We look for the pressure at which SrS (rock salt) has an isotopically pure lattice thermal conductivity at 300 K of 13.9 W/(m K), within 0.8 W/(m K), and run PET-OMat-S calculations in UPET 0.3.1 to find it. We can run the calculations only at 0, 2, 4, 6 and 8 GPa.

Starting at 0 GPa, we obtain 11.0 W/(m K). Our first run sits at an extreme setting, and its value comes out too low. Only settings on one side remain, so we try 4 GPa next, which gives 17.7 W/(m K).

A straight line through the last two runs reaches the target at about 1.7 GPa. The nearest available setting is 2 GPa, which gives 14.0 W/(m K). That is close enough to the target of 13.9 W/(m K), and the search ends.